### Pressure needed for a chosen density in Cu5Br4F (I4/mmm)

The aim here is to find the pressure at which Cu5Br4F (I4/mmm) has a density of 6.282 g/cm³, give or take 0.040 g/cm³. Each run uses PET-OMat-S in UPET 0.3.1. The available settings are limited to 0, 3, 6 and 9 GPa.

We start at 0 GPa, which gives 5.672 g/cm³. The value so far is too low. Since pressure raises the density, the next run uses 3 GPa, which gives 6.013 g/cm³. A straight line through the last two runs reaches the target at about 5.4 GPa. The nearest available setting is 6 GPa, which gives 6.266 g/cm³. Close enough to 6.282 g/cm³, so no further runs are needed.